### Finding a crystal with a given elastic constant C11 among crystals of three elements

This page records a search among 12 crystals of three elements for an elastic constant C11 of 41 GPa, with a tolerance of 10 GPa. Each candidate is calculated in turn with PBEsol in VASP. We already have the volumes per atom of all the candidates from earlier work:

| candidate | volume per atom (Å³) |
|---|---|
| CuSbN2 (I-42d) | 13.19 |
| Mg3Ag2Se4 (P-43m) | 24.80 |
| LiTaO3 (P4/mbm) | 11.31 |
| CaTaO3 (cubic perovskite) | 12.68 |
| Y2InN3 (I4/mmm) | 13.80 |
| Al5GaN6 (P31m) | 10.61 |
| BaSnS2 (R-3m) | 28.14 |
| AlCuO2 (P6_3/mmc) | 9.92 |
| Na3AsS4 (I-43m) | 21.32 |
| CsAlS2 (Fd-3m) | 32.32 |
| TiGaAu2 (Heusler) | 16.26 |
| LiAlSi (half-Heusler) | 17.11 |

Among crystals of three elements, a larger volume per atom has mostly gone with a lower elastic constant C11 in earlier results. We use this to choose the next candidate. The first candidate is LiTaO3, and its elastic constant C11 comes out as 255 GPa. This is above the target, so we move to a crystal with a larger volume per atom, namely Mg3Ag2Se4 (24.80 Å³), which gives 64 GPa. From a straight line through the last two results, the volume per atom we want is about 26.42 Å³. The nearest remaining candidate is BaSnS2 (28.14 Å³), giving 83 GPa. For BaSnS2, the result moves away from the target, which the rule of thumb did not lead us to expect. Other factors besides the volume per atom must play a part, so the search goes on. Since the value is too high, a crystal with a larger volume per atom comes next. That is CsAlS2, at 32.32 Å³, and it yields 46 GPa. This crystal is the one sought, which ends the search after four runs.